## Worked example: searching crystals that contain boron for a target band gap

We are looking for a band gap of 3.53 eV, within 0.10 eV, among 11 crystals that contain boron. The band gap is calculated for one crystal at a time, with r2SCAN in VASP. The atomic positions and cell shapes were taken from a relaxation with rev-vdW-DF2. For every candidate the mean atomic mass is already known. Here it is:

| candidate | structure | mean atomic mass (u) |
|---|---|---|
| B2PN | Pmm2 | 17 |
| Al3B5P8 | Pmm2 | 24 |
| ScBN2 | Cm | 21 |
| InAgB2C2 | P-3m1 | 45 |
| InBN2 | Pmm2 | 38 |
| AlB2N3 | Amm2 | 15 |
| AlB5P2N4 | Cm | 17 |
| B2AsN | P-3m1 | 28 |
| Ga3B3P2N4 | P3m1 | 30 |
| B2PN | P-3m1 | 17 |
| BN | R3m | 12 |

Earlier results for crystals that contain boron show that those with a higher mean atomic mass mostly have a smaller band gap. We use this to guide the choice. We start with B2PN (Pmm2), which gives 1.54 eV. This is too low, so a crystal with a lower mean atomic mass is chosen next: BN, with a mean atomic mass of 12 u. It gives 4.65 eV. Using a linear estimate through the last two points, we aim for a mean atomic mass of about 14 u. That leads us to AlB2N3, with 15 u, and the result is 3.53 eV. This crystal fits the target, and the search is done.